Screening crystals of the Cu3Au type by density

This search covers 8 crystals of the Cu3Au type. The target is a density of 3.26 g/cm³, within 0.60 g/cm³. We run PBEsol in VASP for one candidate at a time.

For every candidate, the mean atomic mass is known in advance. Here it is.

```
candidate  mean atomic mass (u)
Pt3Ir                       194
ScAl3                        31
EuPb3                       193
Sr3Ag                        93
Pt3Ru                       172
ZrZn3                        72
HfPd3                       124
Ba3Ca                       113
```

Earlier results for crystals of the Cu3Au type show a pattern. Those with a higher mean atomic mass mostly have a higher density. This guides our choice.

For HfPd3, the first candidate, the density is 13.41 g/cm³. The value is above the target. So the next crystal should have a lower mean atomic mass. ScAl3 has 31 u, and it gives 3.09 g/cm³. The search ends here, after two runs. This is the crystal we looked for.